Crystals of space group P-6m2 screened by longitudinal speed of sound

The task is to find, among 12 crystals of space group P-6m2, one with a longitudinal speed of sound of 6.8 km/s, within 0.1 km/s. Candidates are calculated one after another with PET-OMAD-S in UPET. The table below gives the volume per atom for each candidate, taken from earlier calculations.

| candidate | volume per atom (Å³) |
|---|---|
| Nb4SeS3 | 15.7 |
| NbIr6Mo | 14.4 |
| CaScGeH | 18.7 |
| LaScO3 | 18.6 |
| Zr3HfN4 | 11.6 |
| Zr4AlIn | 20.8 |
| Hf2Ta2CN3 | 11.2 |
| NiRh3 | 12.8 |
| BaPdAs | 25.4 |
| Al2CuAg | 14.7 |
| La2Be3P4 | 21.7 |
| TaNb3N4 | 10.7 |

Among crystals of space group P-6m2, a larger volume per atom has mostly gone with a lower longitudinal speed of sound in earlier results. This guides which candidate to try next.

Nb4SeS3 is the first candidate. Its result is 6.0 km/s. Because the last result is too low, the next choice is Zr3HfN4, a crystal with a smaller volume per atom (11.6 Å³). It gives 6.9 km/s. The result is within the tolerance, so this is the crystal we were looking for.